This section reports on a search among 9 crystals of four elements for one with an effective hole mass of 8.1 mₑ, with a tolerance of 0.3 mₑ. Each candidate is calculated in turn with AM05 in SIESTA 5.4.2. The structures used here were relaxed beforehand with PBEsol. Earlier calculations provide the band gap for every candidate, as set out in the following table.

```
candidate   structure  band gap (eV)
KYCdAs2        Cmc2_1           0.69
ZnCdHgTe3        Imm2           0.45
Al2Ga3InN6       P31m           2.20
KYHf2O6         I-42m           4.04
K3Mo2IO7     P6_3/mmc           2.67
K3Mo2ClO7    P6_3/mmc           3.16
K3Mo2BrO7    P6_3/mmc           2.96
K4TaAlCl12       R-3m           1.15
ScAl2GaN4          Cm           3.10
```

Within crystals of four elements, earlier results suggest that the effective hole mass is mostly larger where the band gap is larger. The candidates are chosen with this in mind.

1. The search started from ZnCdHgTe3, for which the calculated effective hole mass is 0.1 mₑ.
2. Because the result is too low, a candidate with a larger band gap followed, namely K3Mo2ClO7 with 3.16 eV. The calculated value is 8.9 mₑ.
3. A straight line through the last two results places the target at a band gap of about 2.91 eV. Of the remaining candidates, K3Mo2BrO7 comes nearest, at 2.96 eV, and it gave 7.9 mₑ.

As this agrees with the target of 8.1 mₑ, the crystal in question is the one sought, found after three runs.